A search over thickness of a film with (10-10) faces for the wanted work function of Ti2GaC (P6_3/mmc)

Which thickness of a film with (10-10) faces brings the work function of Ti2GaC (P6_3/mmc) to 3.930 eV? We accept anything within 0.030 eV. To find out, we run r2SCAN in VASP. There are runs at 5.3, 7.9, 10.5 and 13.2 Å. Those are the only settings we can use.

The first run is at 10.5 Å. It gives 3.824 eV.

That is too low. One run does not tell us which way to go, so we try 7.9 Å. It gives 3.942 eV.

That result falls inside the tolerance. The search ends here, with two runs in total.